**Determination of the share of Ti replaced by Zr at which Ti2CN (Pmmm) attains a prescribed lattice parameter b**

The question addressed here is which share of Ti replaced by Zr yields a lattice parameter b of 4.258 Å for Ti2CN (Pmmm), within 0.004 Å. It is answered by PBEsol calculations in Quantum ESPRESSO 7.5. The set of settings for which runs are possible is limited to 0, 4.17, 8.33 and 16.67 %.

The first calculation, at 8.33 %, gives 4.276 Å. The result exceeds the target. The direction of change cannot be inferred from one run alone, so a second run is made at 4.17 %. It gives 4.259 Å. Since the deviation from 4.258 Å is within the tolerance, this setting was accepted and the search was terminated after two runs.